Which pressure yields a mean nearest-neighbour distance of 2.058 Å (within 0.003 Å) for La2AlRuO6 (P4/mmm)? We answer with PBE calculations in VASP 6.6.1. Runs are possible at 0, 5, 10 and 20 GPa, and at no other setting.

A first run at 10 GPa returns 2.034 Å. The current result is too low. We use the fact that pressure usually brings the atoms closer together and choose 0 GPa as the next setting. This run gives 2.067 Å. The last two runs, joined by a straight line, reach the target near 2.7 GPa. The run at 5 GPa, the nearest setting, returns 2.050 Å. The search ends without a match. Settings 0 GPa and 5 GPa lie next to each other and enclose the target 2.058 Å, yet both miss the tolerance. We report 5 GPa as the closest, at 2.050 Å, and estimate by linear interpolation that the target corresponds to about 2.6 GPa.